The aim is to find the biaxial strain in the (0001) plane at which ScInO3 (R32) has a volume per atom of 12.43 Å³ within 0.02 Å³, using PBEsol calculations in Quantum ESPRESSO. Runs are available only at 0, +1, +2 and +3 %.

We begin at 0 % and obtain 12.12 Å³. The current value is too low, and stretching a crystal usually gives it more volume. This points to +1 % as the next setting. It gives 12.24 Å³. The last two results, joined by a straight line, point to about +2.6 %. We run the nearest available setting, +3 %, and obtain 12.48 Å³. Since the runs at +1 % and +3 % bracket the target, +2 % is tried next and gives 12.36 Å³. Between the adjacent settings +2 % and +3 % the result crosses 12.43 Å³, yet neither run is within the tolerance. Of the two, +3 % is closer, giving 12.48 Å³. A linear estimate puts the crossing at about +2.6 %.